# Search among crystals of space group Cmmm that contain nickel for a target shear modulus

The search covers 10 crystals of space group Cmmm that contain nickel, with a target shear modulus of 63.4 GPa and a tolerance of 0.8 GPa. Calculations are made with EAM in LAMMPS, one candidate at a time.

From previous calculations, the volume per atom is available for each candidate. These values are given below.

```
candidate  volume per atom (Å³)
Co2NiPt                  11.758
Fe6Co5Ni                 11.397
Co3Ni2Pd5                13.160
NiAg7                    16.477
Fe7NiPt8                 12.811
Fe4Ni3Pt                 11.456
Ni5Pd2Pt                 12.350
CoNiPdPt                 12.899
Fe14CoNi                 11.674
Ni9PdPt2                 11.617
```

Among crystals of space group Cmmm that contain nickel, a larger volume per atom has mostly been found together with a lower shear modulus in earlier calculations, and the search is guided accordingly.

1. Fe4Ni3Pt is calculated first, giving 48.1 GPa.
2. This is too low, so a crystal with a smaller volume per atom is taken next: Fe6Co5Ni, with 11.397 Å³. It gives 63.7 GPa.

The crystal sought is thus identified after two runs.